MnPd (CsCl type): setting the maximum atomic spin moment by biaxial strain in the (110) plane

Target: a maximum atomic spin moment of 3.710 μB ± 0.005 μB for MnPd (CsCl type), by adjusting the biaxial strain in the (110) plane. Calculations: PBEsol, GPAW 26.7.0. The calculations can be run at -1.5, 0, +1.5 and +3 % and at no other settings.

The search begins at -1.5 %, with a result of 3.635 μB. +1.5 % is tried next and gives 3.697 μB. It was the only direction left, because the first run used an extreme setting and its value was too low. The last step went the right way but not far enough, so the next run is at +3 %. It gives 3.724 μB. Neither +1.5 % nor +3 % gives a result within the tolerance, although the target 3.710 μB lies between them and no setting lies in between. Of the two, +1.5 % is closer, with 3.697 μB. A linear estimate places the target at about +2.2 %.

The following table gives every run from this page in the order it was made.

```json
[
  {"strain (%)": -1.5, "max. spin moment of an atom (μB)": 3.635},
  {"strain (%)": 1.5, "max. spin moment of an atom (μB)": 3.697},
  {"strain (%)": 3, "max. spin moment of an atom (μB)": 3.724}
]
```